### Finding the biaxial strain in the (100) plane at which Cd3Ni4Si3 (Pm) attains a chosen density

At what biaxial strain in the (100) plane does Cd3Ni4Si3 (Pm) reach a density of 7.13 g/cm³, within 0.01 g/cm³? I addressed this with a series of SevenNet-l3i5 calculations in SevenNet. Calculations can be carried out only at the following settings: 0, +0.8, +1.6 and +2.4 %.

I started the search at 0 %, which gave 7.21 g/cm³. The value obtained so far was too high. Since stretching a crystal usually lowers its density, I chose +0.8 % as the next setting, which gave 7.17 g/cm³. From a linear estimate through the last two points, the target should lie at roughly +1.60 %. I chose +1.6 % as the nearest available setting, which gave 7.13 g/cm³. With 7.13 g/cm³ at +1.6 %, the target of 7.13 g/cm³ is met after three runs in total.